### Search for the strain along [001] under uniaxial stress that gives Zr2HfTiO8 (Pm) the wanted effective hole mass

For Zr2HfTiO8 (Pm), the strain along [001] under uniaxial stress was sought at which the calculated effective hole mass equals 2.34 mₑ within 0.01 mₑ. All runs used LDA in SIESTA. Only the settings -1, -0.5, 0, +0.5 and +1 % were accessible in the calculations.

The search begins at -0.5 %, where the result is 2.36 mₑ. This is above the target, and since a single run does not show which direction to take, a second run follows at -1 %, giving 2.34 mₑ. The result meets the target of 2.34 mₑ within the tolerance, which ends the search.